Among 11 crystals that contain tin, a crystal with a mean nearest-neighbour distance of 3.148 Å, within 0.040 Å, is sought. The candidates are calculated individually with LDA in VASP 6.6.1.

The candidates and their mean atomic mass, which is already known, are given below.

```
candidate,structure,mean atomic mass (u)
SnSeS,P-3m1,76.58
SnSe,rock salt,98.84
SiSnSb2,R3m,97.58
Sr2SnPbO6,Fm-3m,59.71
SnPb3Te2Se2,I4/mmm,144.18
Ti3SnO8,C2/m,32.53
Pd4Ge2SnPb,P2_1,112.11
Hf3SnO8,Amm2,65.18
SnPb5Te6,C2/m,160.03
Si5Sn,Imm2,43.19
SiGe5Sn2,Ama2,78.58
```

In earlier results for crystals that contain tin, the mean atomic mass and the mean nearest-neighbour distance mostly rise together, so that a higher mean atomic mass tends to accompany a larger mean nearest-neighbour distance. This informs the choice of candidate.

For the first candidate, SiSnSb2, the mean nearest-neighbour distance comes out as 2.645 Å.

Being too low, the last result points to a higher mean atomic mass. SnPb3Te2Se2, with 144.18 u, is calculated next and gives 3.075 Å.

A straight line through the last two results puts the target at a mean atomic mass of about 152.09 u. Of the remaining candidates, SnPb5Te6 comes closest (160.03 u), and it gives 3.158 Å.

This crystal therefore meets the requirement, and the search concludes after three runs.